The target is an electronic permittivity of 7.99 for Ge3Se4O2 (P1), within 0.01. To find the biaxial strain in the (010) plane that gives it, runs with PBEsol in the unnamed code were made. For this search, the permitted settings are -2.4, -1.2, 0, +1.2 and +2.4 % and no others.

With the first setting, 0 %, the value is 8.13.

One run leaves the direction open, and the value is too high. The second run, at -1.2 %, gives 8.18.

From a linear estimate through the last two runs, the target lies at about +3.4 %. The closest setting, +2.4 %, gives 7.99.

That is close enough to 7.99, so the search stops after three runs.

Listed in the following table are all runs, in the order they were made.

| strain (%) | electronic relative permittivity |
|---|---|
| 0 | 8.13 |
| -1.2 | 8.18 |
| 2.4 | 7.99 |